We want to know at which biaxial strain in the (100) plane the strain normal to the plane of ZrPtS4 (C2/m) reaches 0.799 %, within 0.100 %. We answer this with PBE+D3(BJ) calculations in VASP. Runs are available at -1.5, -0.75, +0.75 and +1.5 % and at no other settings.

The first run, at -0.75 %, gives 0.568 %.

The value obtained so far is too low. Since a crystal that is stretched in a plane usually gets thinner across it, the next run uses -1.5 %, which gives 1.131 %. We therefore have to stop without a setting that meets the target. The results for -1.5 % and -0.75 % bracket the target of 0.799 %, but both miss the tolerance. -0.75 % comes closest, giving 0.568 %. A straight line between the two results crosses the target at about -1.06 %.